The target is a minimum direct gap of 1.154 eV for SnO2 (P4_2/mnm), within 0.030 eV. To find the biaxial strain in the (110) plane that gives it, runs with PBEsol in the unnamed code were made. Only the following settings are available for the runs: -1.2, 0, +1.2 and +2.4 %.

At 0 %, the first run gives 0.919 eV. One run leaves the direction open, and the value is too low. The second run, at −1.2 %, gives 1.153 eV. The target is reached at −1.2 %, with 1.153 eV.